**Screening crystals that contain antimony by mean nearest-neighbour distance**

This section describes a search over 16 crystals that contain antimony. The target is a mean nearest-neighbour distance of 2.93 Å, with a tolerance of 0.03 Å, and each mean nearest-neighbour distance is computed with PBE in Quantum ESPRESSO, one candidate at a time. For every candidate we already know the mean atomic mass, as listed below.

```
candidate	structure	mean atomic mass (u)
BiSbO4	Cmmm	66
Hf3W3BiSb	R3	177
Sn3Sb4	P6_3/m	120
TaPb2SbS6	C2/m	91
Al2GaSbN4	P3m1	38
Al2GaSbAs2	Cm	66
Al4SbAs2P	Cm	51
HgSbSe2	P3m1	120
In3SbP2	P3m1	88
AlGaSbAs	R3m	73
Ti3Sb	Pm-3n	66
Na2NbSbO6	Fm-3m	36
Ga4SbAs2P	Pm	73
PbSbBrO2	I4mm	88
GaInSb2	R3m	107
Ca4Sb2O	I4/mmm	60
```

Among crystals that contain antimony, a higher mean atomic mass mostly goes with a larger mean nearest-neighbour distance, according to earlier results. This guided which candidate to try next. We start with AlGaSbAs, which gives 2.54 Å. The last result falls short, so we go to Sn3Sb4, where the mean atomic mass is higher (120 u). The calculation gives 2.92 Å. Since this crystal meets the target, we stop here.